Using PET-MAD-S 1.6 in UPET 0.3.1, we calculate the transverse strain of AlGaInSb3 (Imm2) at several values of the strain along [001] under uniaxial stress until it reaches 0.282 %, within 0.030 %. Calculations are available only at -1, -0.5, +0.5 and +1 %, so the answer has to be chosen from among these settings.

The first run, at −1 %, gives 0.350 %. The result up to now is too high. It is known that a crystal that is stretched in one direction usually shrinks across it, so the setting should be changed in that sense, and we therefore try +0.5 %, obtaining −0.170 %. With the target between the values at −1 % and +0.5 %, a run at −0.5 % in between is the natural next step. It yields 0.176 %. Although 0.282 % falls between the results for the neighbouring settings −1 % and −0.5 %, neither of them comes within the tolerance, so the search ends without a match. Of the two, −1 % comes closest with 0.350 %, and interpolating linearly between them puts the target near −0.80 %.